For GaAlN2 (P3m1), we search for the biaxial strain in the (11-20) plane that yields a maximum zone-centre phonon frequency without LO shift of 706.72 cm⁻¹ within 2.00 cm⁻¹, running PBE calculations in VASP. Runs are available at -1.5, -0.75, 0, +0.75 and +1.5 % and at no other settings.

A first run at 0 % returns 684.42 cm⁻¹. We need a second point to find the direction, as the result is too low. At -0.75 %, the calculation yields 695.56 cm⁻¹. From the last two runs, a linear estimate gives about -1.50 %. The nearest setting we can use is -1.5 %, which yields 706.10 cm⁻¹. This is within the tolerance of the target value, so the search ends.